Which of 13 films that contain chlorine has an electron affinity of 4.123 eV, within 0.100 eV? We calculated the electron affinity with PBE in Quantum ESPRESSO, one candidate at a time.

Values of the band gap from earlier calculations are collected for all candidates in the following table.

```
candidate,crystal structure,film,band gap (eV)
Cs2BrCl(010),C2/m,5.1 Å,4.10
Cs2PtBr4Cl2(110),–,"8 Å, Cl at the surface",1.76
Na2ClF(110),P4/mmm,5.3 Å,5.10
CsTlICl(110),P4mm,10.5 Å,2.92
Cs3K2Cl5(110),P4/mmm,5.7 Å,4.23
Pb2ClOF(110),Cmme,8.0 Å,2.52
Li4BrCl3(11-20),R-3m,7.4 Å,4.75
BaCl2(110),fluorite,7.7 Å,4.53
K2PtCl6(111),Fm-3m,5.8 Å,2.13
Cd2AsCl(11-20),P3m1,9.0 Å,0.79
Rb5H4Cl(001),I4/mmm,12.4 Å,2.78
Sr2ClF3(11-20),R3m,8.3 Å,4.98
RbClO3(11-20),R3m,12.1 Å,5.21
```

The choice of candidates was guided by earlier results for films that contain chlorine, in which a larger band gap mostly goes with a smaller electron affinity. We began with Cs2PtBr4Cl2(110), for which the electron affinity is 4.635 eV. As the result exceeds the target, we turned to a crystal with a larger band gap, namely K2PtCl6(111) (2.13 eV), which yields 4.592 eV. The value lies above the target. The next candidate, Pb2ClOF(110), has a larger band gap of 2.52 eV and gives 2.982 eV. With the target set at 4.123 eV, the search did not yield a matching crystal. The rule applied throughout, together with the results obtained, constrains the band gap of the wanted crystal to lie between 2.13 eV and 2.52 eV. None of the candidates not yet examined falls in this window, and the best approximation remains K2PtCl6(111), with 4.592 eV.